The aim is to find the pressure at which TaNb4VN6 (P4/mmm) has a maximum atomic spin moment of 0.678 μB, within 0.007 μB. The runs were made with PBEsol in VASP. Runs are possible at 0, 2.5, 5 and 10 GPa, and not at any setting in between.

The result of the first run, at 0 GPa, is 0.751 μB. The first run used a setting at one end of the available range, and its result was too high. Only settings on one side of it remain, so the next run uses 2.5 GPa, which gives 0.715 μB. Drawing a straight line through the two latest points puts the target at roughly 5.1 GPa. At 5 GPa, the nearest available setting, the result is 0.681 μB. This is close enough to the target to fall within the tolerance, and the search finishes with three runs.